Lattice parameter b of ZrC (rock salt) as a function of share of Zr replaced by Hf

This experiment determines, with PBEsol in VASP, the share of Zr replaced by Hf at which ZrC (rock salt) has a lattice parameter b within 0.0030 Å of 3.2663 Å. No setting other than 0, 33.3, 66.7 and 100 % can be used in the runs.

An initial run at 33.3 % returns 3.2885 Å. Above target, direction unknown. Second run at 66.7 %: 3.2728 Å. Not far enough yet. The next setting, 100 %, lies further in the same direction and returns 3.2571 Å. No setting meets the tolerance. The target of 3.2663 Å lies between the results for the neighbouring settings 66.7 % and 100 %, but neither result is close enough. The nearer is 66.7 %, with 3.2728 Å. A straight line between the two results reaches the target at about 80 %.